To locate the biaxial strain in the (010) plane giving a minimum direct gap of 2.564 eV (within 0.010 eV) for ScInO3 (C2/m), a series of PBE calculations was run in VASP 6.6.1. The grid of settings comprised 0, +1, +2 and +3 % only.

The search began at 0 %, where the value was 2.801 eV. The starting run was made at the end of the available range, and its value was too high. Only settings on one side were left, and +1 % was tried next. It gave 2.728 eV. From the last two points, a linear estimate put the target at roughly +3.2 %. The closest setting, +3 %, was used next and gave 2.566 eV. The result met the target of 2.564 eV within the tolerance, so no further runs were made.